# Finding the strain along [100] under uniaxial stress that gives Bi2Sb2Te5S (Pm) the right density

The aim here is to find the strain along [100] under uniaxial stress at which the density of Bi2Sb2Te5S (Pm) reaches 6.989 g/cm³, within 0.004 g/cm³. Calculations with PBE+D3(BJ) in VASP 6.6.1 provide the answer. Because runs can only be performed at 0, +1.5, +3 and +4.5 %, the question comes down to choosing among these settings.

At 0 %, the opening run comes out at 7.076 g/cm³. It is known that stretching a crystal usually lowers its density. Since the value found so far is too high, the search shifts accordingly to +1.5 %, where the result is 7.044 g/cm³.

A linear estimate from the last two runs points to roughly +4.1 %, so the next run uses the nearest available setting, +4.5 %, and yields 6.987 g/cm³. With that, the target of 6.989 g/cm³ is met within the tolerance, and three runs turned out to be enough.